# Finding a wanted maximum zone-centre phonon frequency without LO shift among crystals that contain germanium

Among 12 crystals that contain germanium, you look for a maximum zone-centre phonon frequency without LO shift of 170.6 cm⁻¹, with a tolerance of 30.0 cm⁻¹. The calculations run one by one in UPET with PET-OMAD-S.

The following table shows, for each candidate, the mean nearest-neighbour distance that earlier calculations report.

```
candidate              mean nearest-neighbour distance (Å)
GeSn2C (Pmm2)                                        2.231
TaGaGeC (R3m)                                        2.128
Ge2TeSe (R-3m)                                       2.835
Sc2GeTe4 (I-4m2)                                     2.882
Ge3Sn (P3m1)                                         2.523
Si7Ge (P-43m)                                        2.359
Ge5Sn2Te7 (C2/m)                                     2.974
Si3GeSnC3 (R3m)                                      1.982
LiGaGe (half-Heusler)                                2.571
CaGeBN (P4/nmm)                                      1.854
Si4Ge3Pb2C3 (P3m1)                                   2.158
SiGeSn2 (C2/m)                                       2.524
```

Past results for crystals that contain germanium guide the search. In these crystals a larger mean nearest-neighbour distance mostly means a lower maximum zone-centre phonon frequency without LO shift.

The search begins with Ge3Sn. The calculation yields a maximum zone-centre phonon frequency without LO shift of 262.4 cm⁻¹. The result lies above the target. You move to a larger mean nearest-neighbour distance and pick LiGaGe (2.571 Å), which yields 312.4 cm⁻¹. The rule of thumb fails for LiGaGe, whose result lies further from the target. Other factors besides the mean nearest-neighbour distance matter, and the search continues. Since the value exceeds the target, Ge2TeSe comes next, with a larger mean nearest-neighbour distance of 2.835 Å. It gives 165.3 cm⁻¹. The value is close enough to 170.6 cm⁻¹, so this crystal is the answer.